Sought is a crystal among 11 crystals that contain phosphorus whose band gap is 0.63 eV (within 0.04 eV). Candidates are calculated one after the other with WC, using GPAW.

Values of formation energy, known for each candidate from previous calculations, are summarised in the following table.

```
candidate        formation energy (eV/atom)
Ga5As4P (I-4)                         -0.32
BP (NiAs type)                         0.70
CuSnPF (P4/mmm)                       -0.65
BP (WC type)                           0.81
In4Sb2AsP (I-4)                       -0.13
Al3As2P (Cc)                          -0.50
GaBP2 (P-4m2)                         -0.18
Ga4SbP3 (P-43m)                       -0.27
Al4Sb2AsP (I-4)                       -0.31
SrPH (R3m)                            -0.78
AlGaSbP (P3m1)                        -0.20
```

Previous calculations on crystals that contain phosphorus mostly show a smaller band gap for those with a higher formation energy. The search was guided accordingly. The search is started with AlGaSbP. Its band gap is found to be 0.00 eV. With the result below the target, CuSnPF is calculated next, as its formation energy of -0.65 eV/atom is lower. This yields 0.00 eV. Too low a value is found, so the search moves to a lower formation energy. For SrPH, with -0.78 eV/atom, 0.63 eV is obtained. The target of 0.63 eV is met within the tolerance, so this crystal is the one that was looked for.